# Matching a target maximum gap near the Fermi level in CO2 (Ima2) by varying the share of O replaced by P

The target is a maximum gap near the Fermi level of 2.9 eV for CO2 (Ima2), to within 0.2 eV. Runs with PBEsol in GPAW 26.7.0 at different values of the share of O replaced by P are used to locate it. The calculations are restricted to the following settings: 0, 4.17, 6.25 and 12.5 %.

The initial setting is 0 %, and it gives 7.1 eV. The starting setting was at one end of the range, and the value it produced is too high. This leaves only settings on one side to try. We therefore continue with 4.17 %, which yields 3.0 eV. This is within the tolerance, and the search ends with two runs in total.